Goal: find the biaxial strain in the (10-10) plane at which the density of Si3GeO8 (P3) reaches 2.32 g/cm³, within 0.01 g/cm³. Calculations with PBE in GPAW 26.7.0 answer this. Runs are possible only at -1, 0, +1 and +2 %.

The first run, at 0 %, gives 2.36 g/cm³.

Current result too high, and stretching a crystal usually lowers its density, so the search moves to +2 %. Result: 2.28 g/cm³.

Drawing a straight line through the last two results puts the target near +1.0 %. Next run at +1 %, the nearest available, gives 2.32 g/cm³.

This is within the tolerance, so the search ends.